Here the question is which of 8 crystals of space group P3_221 reaches a volume per atom of 27.18 Å³, within 0.60 Å³. The candidates are calculated with rev-vdW-DF2 in CP2K, one at a time.

We start from the mean atomic mass, which is known for all candidates. It is listed here:

```
candidate  mean atomic mass (u)
S                          32.1
Se                         79.0
HgTe                      164.1
CdS                        72.2
HgS                       116.3
SiO2                       20.0
HgSe                      139.8
O                          16.0
```

Since earlier results for crystals of space group P3_221 show that a higher mean atomic mass mostly goes with a larger volume per atom, we can use the mean atomic mass to guide the choice.

The search starts with S, which gives 23.64 Å³. Below the target: a higher mean atomic mass is needed, and CdS, at 72.2 u, gives 22.03 Å³. CdS does not behave as the rule of thumb predicts, since its result moved away from the target. So other factors besides the mean atomic mass play a part, and the search continues. As the value falls short of the target, a crystal with a higher mean atomic mass is chosen next. This is HgS, at 116.3 u, and the result is 24.38 Å³. As the value falls short of the target, a crystal with a higher mean atomic mass is chosen next. This is HgSe, at 139.8 u, and the result is 26.84 Å³. Since the result lies within the tolerance of the target, this is the crystal we were searching for.